For Ga3AlAs4 (P-43m), the mean nearest-neighbour distance should come to 2.4429 Å, within 0.0010 Å. Calculations with RPBE+D4 in the unnamed code determine the biaxial strain in the (001) plane needed. Calculations are available only at the following settings: -1.2, 0, +1.2 and +2.4 %.

Starting at 0 %, the run gives 2.4332 Å. So far the result is too low. It is known that stretching a crystal usually moves its atoms apart. The search therefore continues with +2.4 % and obtains 2.4525 Å. The last two runs, joined by a straight line, point to about +1.2 %. The run at +1.2 %, the nearest setting, gives 2.4429 Å. With this value inside the tolerance, no further runs are needed.